Identifying a crystal with a prescribed formation energy among crystals of four elements

The goal was to identify which of 14 crystals of four elements has a formation energy of −3.4227 eV/atom to within 0.1000 eV/atom. For this purpose, the formation energy was calculated with WC in Quantum ESPRESSO, one candidate after another.

The table below lists the volume per atom of each candidate, as known from earlier calculations.

```json
[
  {"candidate": "Nb4TlO5F", "structure": "P4/mmm", "volume per atom (Å³)": 13.26},
  {"candidate": "K2GePbO4", "structure": "C2", "volume per atom (Å³)": 17.49},
  {"candidate": "AlCuAgPd", "structure": "F-43m", "volume per atom (Å³)": 14.11},
  {"candidate": "LaYAl2O6", "structure": "R32", "volume per atom (Å³)": 10.53},
  {"candidate": "Cd6TeSe3S2", "structure": "P3m1", "volume per atom (Å³)": 27.75},
  {"candidate": "BaSbClO2", "structure": "Cmcm", "volume per atom (Å³)": 20.50},
  {"candidate": "YAgTeS", "structure": "Pmm2", "volume per atom (Å³)": 24.63},
  {"candidate": "Y2VAsO8", "structure": "I-4m2", "volume per atom (Å³)": 13.21},
  {"candidate": "NaRePb2O6", "structure": "Fm-3m", "volume per atom (Å³)": 13.31},
  {"candidate": "K2GaAgF6", "structure": "Fm-3m", "volume per atom (Å³)": 15.53},
  {"candidate": "Ta2Nb2CN", "structure": "P3m1", "volume per atom (Å³)": 13.58},
  {"candidate": "LaRu2BiO6", "structure": "R32", "volume per atom (Å³)": 12.08},
  {"candidate": "CaZr2PbO6", "structure": "Pmm2", "volume per atom (Å³)": 14.24},
  {"candidate": "AlInSbP", "structure": "P3m1", "volume per atom (Å³)": 27.13}
]
```

Among crystals of four elements, earlier results indicate that a larger volume per atom is mostly accompanied by a higher formation energy. This relation was used to select the next candidate.

The first candidate, Cd6TeSe3S2, gives a formation energy of −0.5209 eV/atom. This is above the target, so we turned to a crystal with a smaller volume per atom, namely LaYAl2O6 (10.53 Å³), which gives −3.3866 eV/atom. LaYAl2O6 meets the target with −3.3866 eV/atom, after two runs in total.